Using r2SCAN+rVV10 in VASP 6.6.1, we vary the biaxial strain in the (0001) plane for In2SeS (P-6m2) until its mean nearest-neighbour distance comes to 2.5676 Å, within 0.0020 Å. The set of possible settings is limited to -2, -1, 0 and +2 %.

At 0 %, the first result is 2.5848 Å.
The current result is too high. We know that stretching a crystal usually moves its atoms apart, so we move to -1 %, and the value there is 2.5759 Å.
A straight line through the last two runs reaches the target at about -1.9 %. The nearest available setting is -2 %, which gives 2.5670 Å.
The result lies within the tolerance, and the search is done after three runs.